Which of 9 crystals of space group P3m1 that contain sulfur has an effective electron mass of 0.84 mₑ, within 0.01 mₑ? The effective electron mass is calculated for one candidate at a time, with GFN1-xTB in tblite 0.8.0.

The minimum direct gap of every candidate is known from earlier calculations. It is listed in the following table.

| candidate | minimum direct gap (eV) |
|---|---|
| W2MoSe2S4 | 1.32 |
| W4SeS7 | 1.49 |
| WMo3TeS7 | 1.07 |
| W3MoSe4S4 | 0.99 |
| W3MoSe2S6 | 0.85 |
| W2Se3S | 1.67 |
| W4TeS7 | 1.16 |
| W2Mo2TeS7 | 0.72 |
| W4Se7S | 1.38 |

The search was guided by earlier results for crystals of space group P3m1 that contain sulfur. In these, the effective electron mass is mostly smaller where the minimum direct gap is larger. The first candidate is W2Se3S. Its effective electron mass is 0.61 mₑ. This is too low. A crystal with a smaller minimum direct gap is next. This is W4TeS7, with a minimum direct gap of 1.16 eV. It gives 0.93 mₑ. The last two results define a straight line. It reaches the target near a minimum direct gap of 1.30 eV. W2MoSe2S4, with 1.32 eV, is closest. It yields 0.83 mₑ. The search ends with W2MoSe2S4. Its value of 0.83 mₑ meets the target.